Runs with PBEsol in CP2K were used to locate the strain along [010] under uniaxial stress at which the volume per atom of ZnCd4HgTe6 (Pm) equals 33.97 Å³ to within 0.01 Å³. Runs are restricted to the following settings: 0, +0.75, +1.5 and +2.25 %.

The first run, at 0 %, gives 33.81 Å³. So far the value is too low. The next setting follows from the fact that stretching a crystal usually gives it more volume, which points to +0.75 %. Its result is 33.89 Å³.

Linearly, the last two runs point to about +1.50 %. The nearest setting is +1.5 %, and the calculation there gives 33.97 Å³. With this result inside the tolerance, the search is complete after three runs.